PBE calculations in SIESTA are used to find, among 13 crystals that contain tin, one with a volume per atom of 21.49 Å³. A result within 0.50 Å³ counts as a match. Candidates are calculated one by one.

The table below gives the known mean atomic mass of every candidate.

```
candidate   structure  mean atomic mass (u)
HfSi2SnO8        Cmmm                    40
InCuSn           I4mm                    99
Si3Ge4Sn2C        R3m                    62
TiSnPb2O6        Pmm2                    68
NaSnP          P6_3mc                    58
TiSnP2N6         Imm2                    31
Si4Sn             R3m                    46
Ni3Sn2S2         R-3m                    68
CoNi3Sn4         P2/m                    89
NiAu2Sn3         R-3c                   135
CoSnO3            R-3                    45
Si3GeSnC3          Pm                    39
Mg2SiSnO6          R3                    29
```

Earlier results for crystals that contain tin show that a higher mean atomic mass mostly goes with a larger volume per atom. This guides the choice of candidates. First candidate: Mg2SiSnO6, with a volume per atom of 10.48 Å³. The result is below the target. The next candidate should have a higher mean atomic mass. CoNi3Sn4, at 89 u, gives 17.68 Å³. The value falls short. Moving to a higher mean atomic mass, the next candidate is InCuSn (99 u). It gives 21.77 Å³. InCuSn gives 21.77 Å³, which matches 21.49 Å³ within the tolerance. The search used three runs.